It was to be found at which thickness of a film with (10-10) faces the band gap of HgTe (wurtzite) comes to 0.417 eV, within 0.040 eV. For this, calculations were run with r2SCAN+D4 in VASP. The calculations were done on structures that had previously been relaxed with PBEsol. Runs can only be carried out at the following settings: 4, 8, 12 and 16 Å.

A value of 0.926 eV was obtained from the first run, at 8 Å.

Too high a value was obtained, and one run does not show which way to go. A second run at 16 Å gave 0.435 eV. The tolerance is met by this value, so the search was concluded.